At which strain along [11-20] under uniaxial stress does ZrB2 (P6/mmm) reach a Drude plasma energy of 4.527 eV, within 0.005 eV? We determine this by r2SCAN calculations with the unnamed code. In this protocol, the allowed settings are fixed to -0.8, 0, +0.8 and +1.6 %. Intermediate settings cannot be run.

We begin with 0 %, which yields 4.512 eV.

The result lies below the target. Since one run gives no direction, we probe at +1.6 % and get 4.413 eV.

The last step took us further from the target. Going to the other side, at -0.8 %, gives 4.524 eV.

This lies within the tolerance around the target of 4.527 eV, so the search ends after three runs.

All of the runs discussed so far are gathered below, in the order in which they were made.

<table>
<tr><th>strain (%)</th><th>Drude plasma energy (eV)</th></tr>
<tr><td>0</td><td>4.512</td></tr>
<tr><td>1.6</td><td>4.413</td></tr>
<tr><td>-0.8</td><td>4.524</td></tr>
</table>